For InAs (zinc blende), runs with PBEsol in VASP were used to locate the share of In replaced by Ga that gives a lattice parameter a of 5.78 Å ± 0.02 Å. Calculations are available only at the following settings: 0, 25, 50, 75 and 100 %.

The search begins at 50 %, where the result is 5.88 Å. As the result exceeds the target and its dependence is not yet known, a further run is made at 100 %. It gives 5.66 Å.

On a straight line through the last two results, the target lies at approximately 73 %. At 75 %, the closest available setting, the value is 5.77 Å. The search therefore ends, having required three runs in total.